Among 12 crystals of space group Amm2, we look for one with a minimum direct gap of 2.4 eV within 0.1 eV. The minimum direct gap is calculated for one candidate at a time with PBE in Quantum ESPRESSO 7.5. The volume per atom of each candidate is known from earlier calculations. The values are listed below.

| candidate | volume per atom (Å³) |
|---|---|
| Li2NbBiO6 | 15.4 |
| BaTi2PbO6 | 13.3 |
| BaSrZr2O6 | 14.8 |
| ZrGeO3 | 14.5 |
| MgNb2SnO8 | 14.2 |
| Zr3SiO8 | 11.3 |
| MgCd2SnO4 | 15.6 |
| MgCd2PbO4 | 17.4 |
| ZrSiGe2O6 | 13.2 |
| MgTa2SnO8 | 14.1 |
| MgCd2GeO4 | 14.4 |
| Sr2TiSnO6 | 13.2 |

Earlier results for crystals of space group Amm2 show that those with a larger volume per atom mostly have a smaller minimum direct gap. This guides the choice among the candidates. Starting with ZrSiGe2O6, the result is 3.2 eV. Too high a result calls for a larger volume per atom. The candidate MgTa2SnO8, at 14.1 Å³, gives 2.4 eV. The crystal therefore meets the target. No further candidates were examined.